### Matching a band gap specification within sheets that contain indium

To find which of 8 sheets that contain indium reaches a band gap of 0.936 eV (within 0.070 eV), candidates were run one by one with PBEsol in GPAW.

For each candidate, the mean nearest-neighbour distance is already known from earlier calculations:

| candidate | mean nearest-neighbour distance (Å) |
|---|---|
| InSb3Te6 | 2.9642 |
| InAsTe2S | 2.7406 |
| InBiPBr | 2.8051 |
| AlIn5Te3Se3 | 2.6483 |
| In3Se2S | 2.5756 |
| Ga3In3Te2Se4 | 2.5435 |
| InSbTeS2 | 2.7410 |
| Ga5InTe2Se3S | 2.4728 |

As earlier results for sheets that contain indium show, a larger mean nearest-neighbour distance usually means a smaller band gap. Candidates are chosen with this in mind.

InAsTe2S was calculated first and gives 0.000 eV. Since the result falls short, Ga3In3Te2Se4 is chosen for its smaller mean nearest-neighbour distance of 2.5435 Å. Result: 1.470 eV. Drawing a straight line through the last two points places the target near a mean nearest-neighbour distance of 2.6151 Å. AlIn5Te3Se3 (2.6483 Å) is nearest among those left and gives 1.441 eV. Search status: closed without a match. Based on the results so far and the rule guiding the search, the wanted crystal should have a mean nearest-neighbour distance between 2.6483 Å and 2.7406 Å. None of the untried candidates falls in that range. The closest result was that of AlIn5Te3Se3, at 1.441 eV.